# Se2C (Pa-3): finding the pressure that gives the wanted minimum direct gap

For Se2C (Pa-3), which pressure gives a minimum direct gap of 2.24 eV? A result within 0.04 eV counts. We find out with r2SCAN+rVV10 in VASP. Keep the available settings in mind. They are 0, 1.5, 3 and 6 GPa, and nothing in between.

The first run, at 0 GPa, gives 2.69 eV. The first run sat at one end of the settings, and the value was too high. There is nowhere to go but the other way. So the next run uses 3 GPa, which gives 2.25 eV. That falls within the tolerance. We are done after two runs.